Step by step: setting the mean nearest-neighbour distance of BeO (wurtzite) with the strain along [0001] under uniaxial stress

We look for the strain along [0001] under uniaxial stress at which BeO (wurtzite) has a mean nearest-neighbour distance of 1.646 Å. A result within 0.002 Å of this counts as a match. All runs use PBE in VASP. Before we look for an answer, keep in mind that calculations can only be run at a fixed set of settings, namely -3.6, -2.4, -1.2 and 0 %.

The first run, at 0 %, gives 1.657 Å.
At this point the result is too high. Here a basic fact helps us: stretching a crystal usually moves its atoms apart. Following it, we choose -2.4 % for the next run and obtain 1.639 Å.
A straight line through the last two runs reaches the target at about -1.5 %. The nearest setting available is -1.2 %, and it gives 1.651 Å.
The search stops here with no match. A straight line between the results for -2.4 % and -1.2 % reaches 1.646 Å at about -1.7 %, but those two neighbouring settings are the nearest we can use, and neither result is within the tolerance. The closer one is -1.2 %, at 1.651 Å.